### Control of minimum direct gap in SiGeO4 (C2) by biaxial strain in the (010) plane

At what biaxial strain in the (010) plane does the minimum direct gap of SiGeO4 (C2) reach 6.70 eV, within 0.03 eV? Calculations with GLLB-SC in GPAW 26.7.0 are used to answer this. The geometries were taken from an earlier relaxation with PBE. Calculations are available only at 0, +1, +2 and +3 %.

At 0 %, the first run yields 6.89 eV. With the extreme setting already giving too high a value, only settings in one direction are left to test. Next is +2 %, with a result of 6.53 eV.

The last two runs, joined by a straight line, point to about +1.1 %. At +1 %, the nearest available setting, the result is 6.72 eV. With this result inside the tolerance, the search is complete after three runs.

The following table collects every run described above, ordered as they were carried out.

| strain (%) | minimum direct gap (eV) |
|---|---|
| 0 | 6.89 |
| 2 | 6.53 |
| 1 | 6.72 |